Which of these 11 crystals of three elements has a band gap on the k-point mesh of 0.9 eV, within 0.2 eV? We calculate the band gap on the k-point mesh with PBE+U in VASP 6.6.1, one candidate at a time. Gaps under 0.1 eV are given as zero. Here are the candidates together with their known mean atomic mass.

<table>
<tr><th>candidate</th><th>structure</th><th>mean atomic mass (u)</th></tr>
<tr><td>Gd2Fe17B2</td><td>C2/m</td><td>61.21</td></tr>
<tr><td>K2CrF5</td><td>C2/m</td><td>28.15</td></tr>
<tr><td>BaNiF4</td><td>Cmc2_1</td><td>45.34</td></tr>
<tr><td>Gd2Ga5Cu3</td><td>Ibam</td><td>85.38</td></tr>
<tr><td>EuPt2As2</td><td>P4/nmm</td><td>138.39</td></tr>
<tr><td>Mn2Ga4O9</td><td>Pbam</td><td>35.52</td></tr>
<tr><td>Na3Co2F7</td><td>Fmmm</td><td>26.65</td></tr>
<tr><td>Gd3Pt4Ge4</td><td>I-43m</td><td>140.24</td></tr>
<tr><td>Rb2NiF5</td><td>Cmcm</td><td>40.58</td></tr>
<tr><td>Nd2Gd3Sb3</td><td>P6_3/mcm</td><td>140.69</td></tr>
<tr><td>FeAu2F8</td><td>P2_1/c</td><td>54.71</td></tr>
</table>

Earlier results for crystals of three elements show that those with a higher mean atomic mass mostly have a smaller band gap on the k-point mesh. We use this to guide the choice.

For Gd3Pt4Ge4, our first candidate, the calculation gives 0.0 eV.

To bring the result up, we pick a crystal with a lower mean atomic mass, namely Gd2Ga5Cu3 at 85.38 u. The calculation gives 0.0 eV.

The result is below the target, so the next candidate should have a lower mean atomic mass. We take Gd2Fe17B2, whose mean atomic mass is 61.21 u, and get 0.0 eV.

We fell short, so next comes Rb2NiF5, whose mean atomic mass of 40.58 u is lower. Its result is 1.9 eV.

From the last two results, a straight line suggests a mean atomic mass of roughly 51.44 u. Among the candidates still open, FeAu2F8 is closest with 54.71 u. It gives 1.0 eV.

This crystal is the one we were looking for, since its result lies within the tolerance of the target.